**BPO4 (I-4): choosing the pressure to reach a target density**

We want to find the pressure at which BPO4 (I-4) has a density of 2.999 g/cm³, give or take 0.010 g/cm³. The runs use PBE+D3(BJ) in CP2K 2026.2. We can run the calculation at 0, 1.5, 3 and 4.5 GPa, and at no other setting.

We start at 0 GPa and obtain 2.796 g/cm³. The result so far is too low, and pressure raises the density. On that basis the search continues with 1.5 GPa, which returns 2.865 g/cm³. From the last two runs, a linear estimate gives about 4.4 GPa. At 4.5 GPa, the nearest available setting, the result is 2.992 g/cm³. That is close enough to the target of 2.999 g/cm³, and the search stops after three runs.

The table below lists all of the runs described above, in the order in which they were made.

| pressure (GPa) | density (g/cm³) |
|---|---|
| 0 | 2.796 |
| 1.5 | 2.865 |
| 4.5 | 2.992 |